Problem: among 11 crystals of space group P-42m that contain phosphorus, find one with a lattice parameter a within 0.0500 Å of 5.5200 Å. Method: PBEsol, in Quantum ESPRESSO, calculating one candidate after another. The mean atomic mass is already known for every candidate, as listed below.

| candidate | mean atomic mass (u) |
|---|---|
| AlGa2InP4 | 50.64 |
| B4SbAs2P | 43.23 |
| Mg3Sb2As2P2 | 58.69 |
| Al4Sb2AsP | 57.17 |
| In4SbAs2P | 95.23 |
| In4SbAsP2 | 89.74 |
| Al4As2PN | 37.84 |
| B4As2PN | 29.76 |
| Ga4SbAs2P | 72.68 |
| AlGa2BP4 | 37.64 |
| Al2GaInP4 | 45.30 |

Earlier calculations on crystals of space group P-42m that contain phosphorus show that the lattice parameter a mostly increases with the mean atomic mass. This rule, which we apply only to crystals of space group P-42m that contain phosphorus, guides the choice.

The first candidate is In4SbAsP2, and its lattice parameter a comes out as 6.0804 Å.

Too high. We therefore choose Ga4SbAs2P, whose mean atomic mass is lower (72.68 u), and find 5.7224 Å.

A straight line through the last two results puts the target at a mean atomic mass of about 63.03 u. Of the remaining crystals, Mg3Sb2As2P2 comes nearest (58.69 u), and it gives 6.1894 Å.

The result for Mg3Sb2As2P2 moved away from the target, against the rule of thumb. So the mean atomic mass is not all that counts, and we continue. We are above the target, so we move to B4As2PN, with a lower mean atomic mass of 29.76 u. Its result is 4.4306 Å.

From a straight line through the last two results we estimate a mean atomic mass of 47.68 u. The nearest candidate left is Al2GaInP4, with 45.30 u, giving 5.5679 Å.

We have found the crystal we were looking for, which ends the search.